Among 11 crystals that contain lanthanum, one is sought whose formation energy is −0.783 eV/atom, within 0.100 eV/atom. Each candidate is calculated in turn, using PBEsol in the unnamed plane-wave code. The table below lists the mean atomic mass of each candidate. These values are already known.

| candidate | mean atomic mass (u) |
|---|---|
| SrLaZr2O6 (I-42m) | 50.50 |
| LaSc3InN5 (Imm2) | 45.86 |
| LiLaO2 (P6_3/mmc) | 44.46 |
| BaLa2HfO6 (P4/mmm) | 68.96 |
| La2TiGaO6 (P4/mmm) | 49.14 |
| La3YN (Pm-3m) | 103.93 |
| Ba2LaTaO6 (C2/m) | 69.05 |
| La4Pt4BiSb3 (P-43m) | 159.19 |
| LaFe2BiO6 (R32) | 55.56 |
| LaCo2Ge2 (I4/mmm) | 80.41 |
| LaRhGe3 (I4mm) | 91.94 |

The choice is guided by earlier results. For crystals that contain lanthanum, those with a higher mean atomic mass mostly show a higher formation energy.

1. The search begins with LaFe2BiO6, which gives −1.846 eV/atom.
2. The value is too low. So the search moves to a higher mean atomic mass. The next candidate is LaRhGe3 (91.94 u), which gives −0.819 eV/atom.

This is the crystal that was looked for. The search ends here.